The question here is which pressure brings the lattice parameter b of HfTiS4 (P2/m) to 3.447 Å within 0.003 Å, and we address it with SevenNet-0+D3(BJ) in SevenNet. Only the settings 0, 1, 2 and 4 GPa were available for the calculations, and any answer must be drawn from them.

Starting at 0 GPa, the calculation returns 3.498 Å. The value so far was too high. Because pressure usually shortens the lattice parameters, the next run used 1 GPa, which gave 3.484 Å. Drawing a straight line through the last two results places the target near 3.6 GPa. The run at 4 GPa, the nearest possible setting, gives 3.446 Å. The value is therefore acceptable, and the search concludes after three runs in total.